The question is which biaxial strain in the (001) plane gives CaLa2S4 (I-42d) an effective electron mass of 0.560 mₑ, within a tolerance of 0.005 mₑ. Each step is a calculation with vdW-DF2, carried out in SIESTA. All values refer to crystal structures that were relaxed beforehand with PBEsol. Because runs can only be performed at -2, -1, 0, +1 and +2 %, the question comes down to choosing among these settings.

To begin with, a run at 0 % gives 0.599 mₑ.

Too high, then. With just one result there is no telling which way to turn, so the search tries +2 % next and obtains 0.659 mₑ.

A linear estimate from the last two runs points to roughly -1.3 %, so the next run uses the nearest available setting, -1 %, and yields 0.579 mₑ.

A straight line through the last two runs reaches the target at about -1.7 %. The nearest available setting is -2 %, which gives 0.563 mₑ.

The result sits close enough to the target to count as a hit, and the search finishes after four runs.

The following table brings all of the runs together, keeping the order in which they were done.

| strain (%) | electron mass (mₑ) |
|---|---|
| 0 | 0.599 |
| 2 | 0.659 |
| -1 | 0.579 |
| -2 | 0.563 |